A search was undertaken among 10 crystals of space group P3m1 that contain chlorine for a minimum direct gap of 1.10 eV, within 0.05 eV. Candidates are treated individually, with PBE+D3(BJ) in GPAW 26.7.0.

The table below records the formation energy of the candidates, taken from earlier calculations.

\begin{tabular}{lr}
\hline
candidate & formation energy (eV/atom) \\
\hline
CuSbPCl & -0.19 \\
CuBiSbCl & -0.13 \\
ZrPCl & -1.19 \\
CuBiAsCl & -0.19 \\
Na2CuBr2Cl & -1.28 \\
TiAsCl & -0.92 \\
Ag4I3Cl & -0.38 \\
CuAsPCl & -0.17 \\
NaSbI2Cl2 & -0.91 \\
Li2CuBr2Cl & -1.28 \\
\hline
\end{tabular}

For crystals of space group P3m1 that contain chlorine, a higher formation energy has mostly been accompanied by a smaller minimum direct gap in earlier results. This relation is used to direct the search.

The first candidate is CuAsPCl, whose minimum direct gap comes out as 0.63 eV. The last result is too low, so a crystal with a lower formation energy was taken next: Ag4I3Cl, with a formation energy of -0.38 eV/atom. It gave 1.09 eV. This identifies the crystal sought, and no further candidates need to be examined.